We now ask at which biaxial strain in the (111) plane the density of Cs4SeS4 (P-43m) reaches 3.44 g/cm³, to within 0.01 g/cm³, and we answer this with calculations using PET-MAD-S 1.6 in UPET. We should keep in mind that runs are possible only at 0, +1.5, +3 and +4.5 %.

The first run, at 0 %, gives 3.61 g/cm³.

So far the result is too high. Physics tells us that stretching a crystal usually lowers its density, and following that hint we move to +3 %, where the value comes out at 3.49 g/cm³.

By a linear estimate from the last two runs, the target should lie at about +4.3 %. The run at +4.5 %, the nearest setting available, gives 3.43 g/cm³.

Since this is within the tolerance of the target, the search ends at this point.